The aim was to find, among 10 films with (001) faces, one whose electron affinity is 3.829 eV to within 0.100 eV, calculating candidates one after another with PBEsol in VASP. The table below lists the band gap of each candidate, as known from earlier calculations.

\begin{tabular}{lrrr}
\hline
candidate & crystal structure & film & band gap (eV) \\
\hline
CsCl(001) & rock salt & 10.3 Å & 4.725 \\
Pb4TeSe2S(001) & C2/m & 21.3 Å & 0.553 \\
ZnF2(001) & rutile & 7.8 Å & 3.443 \\
Sn(001) & diamond & 6.5 Å, H-capped & 1.159 \\
Li3Ag2I5(001) & – & 15 Å, Ag at the surface & 0.858 \\
GeO2(001) & P4\_12\_12 & 7.2 Å & 2.189 \\
MgSiO3(001) & C2/m & 22.1 Å & 2.796 \\
Na2Li3I5(001) & – & 15 Å, Na at the surface & 4.055 \\
Ca2VN3(001) & C2/c & 11.5 Å & 1.578 \\
ZrGeO4(001) & I4\_1/a & 13.2 Å & 3.885 \\
\hline
\end{tabular}

Earlier results for films with (001) faces show that those with a larger band gap mostly have a smaller electron affinity, which guides the choice among these candidates. Starting with Ca2VN3(001), we obtain 2.942 eV. This is too low, so we turned to a crystal with a smaller band gap: Pb4TeSe2S(001), whose band gap is 0.553 eV, gives 4.566 eV. The last two results, taken on a straight line, call for a band gap near 1.018 eV, and the best match remaining, Sn(001) with 1.159 eV, gives 3.869 eV. The target, 3.829 eV, is thus matched within the tolerance, and the search ends with this crystal after three runs.